To find a crystal among 9 crystals of space group C2 with a band gap of 4.025 eV (within 0.100 eV), candidates were calculated one after another at the r2SCAN+rVV10 level using VASP 6.6.1. From earlier calculations, the formation energy is available for all candidates. These values are listed below.

| candidate | formation energy (eV/atom) |
|---|---|
| CdGe2SnO7 | -1.82 |
| Si11Sn | 0.04 |
| Si11C | 0.07 |
| Si11Ge | 0.00 |
| ScInSi2O7 | -3.06 |
| Na2TaNbO6 | -2.83 |
| K2TaNbO6 | -2.81 |
| MgSnP2S6 | -0.69 |
| Li2TaNbO6 | -2.88 |

Among crystals of space group C2, a higher formation energy has mostly gone with a smaller band gap in earlier results, and the choice of candidates is guided by this. The first candidate is CdGe2SnO7, with a calculated band gap of 2.581 eV. The value lies below the target, and the next candidate, Li2TaNbO6, has a lower formation energy of -2.88 eV/atom. It yields 4.059 eV. This crystal is therefore the one that was looked for, and the search ends after two runs.